The electron affinity of Zn2SeS (P3m1) depends on the thickness of a film with (11-20) faces. We seek the setting that gives 2.94 eV, within 0.02 eV, using calculations with r2SCAN in VASP 6.6.1. Only the settings 3.9, 5.8, 7.8 and 9.7 Å may be used for runs. Intermediate values are not accessible.

We begin at 9.7 Å, which yields 3.39 eV.
The first run was made at the extreme setting, and the value obtained is too high. Only settings on one side remain, so 7.8 Å is taken next. It gives 3.33 eV.
Since the last step moved toward the target without reaching it, we continue to 5.8 Å, where the result is 3.28 eV.
The change was in the right sense but too small. The next run is therefore made further on, at 3.9 Å, and gives 2.95 eV.
This agrees with the target within the tolerance, and the search concludes.